### Biaxial strain in its plane required for a given ionisation energy in PbO (single layer)

The biaxial strain in its plane giving an ionisation energy of 4.43 eV ± 0.01 eV for PbO (single layer) is sought. Runs are made with PBE in VASP 6.6.1. Calculations can be carried out at 0, +0.75, +1.5 and +3 % and at no other settings.

Run 1, at 0 %: 4.51 eV. The first run was made at an end of the available range and gave a value that was too high, so only settings on one side remain. +1.5 % was run next and gave 4.44 eV. This meets the target of 4.43 eV within the tolerance. No further runs were made.